Finding the biaxial strain in its plane that gives BiSbTeSe2 (single layer) a chosen film height

The aim of this experiment is to find the biaxial strain in its plane at which BiSbTeSe2 (single layer) has a film height of 7.169 Å, with a tolerance of 0.010 Å. The runs use r2SCAN in VASP 6.6.1. We can perform runs at -2, -1, 0, +1 and +2 %, but at no other settings.

At 0 %, the starting point, the calculation gives 7.206 Å. The result exceeds the target. With only one run the direction is unclear, so +2 % is tried as a second point and gives 7.063 Å. The target is enclosed by the runs at 0 % and +2 %. A run at +1 %, inside that range, gives 7.134 Å. The search ends without a match. Between 0 % and +1 % there is no further setting, and the target of 7.169 Å lies between their results. Neither is close enough. The nearer result belongs to +1 %, namely 7.134 Å. Interpolating linearly, the target would be reached at about +0.5 %.